The aim is to find the pressure for which LaTaSi2O8 (I-4m2) has a lattice parameter a of 6.78 Å, to within 0.01 Å. Calculations with r2SCAN, carried out in the unnamed plane-wave code, serve this purpose. Calculations can be performed only at the following settings: 0, 2.5, 5 and 7.5 GPa.

An initial calculation at 0 GPa yields 6.88 Å. It is known that pressure usually shortens the lattice parameters. As the value at this stage is too high, the search proceeds to 5 GPa, which gives 6.81 Å. According to a linear estimate from the last two runs, the target lies at about 7.1 GPa. The calculation is carried out at 7.5 GPa, the nearest available setting, and produces 6.78 Å. This value lies within the tolerance, and the search concludes.

The runs described above are listed in the following table in the order in which they were carried out.

| pressure (GPa) | a (Å) |
|---|---|
| 0 | 6.88 |
| 5 | 6.81 |
| 7.5 | 6.78 |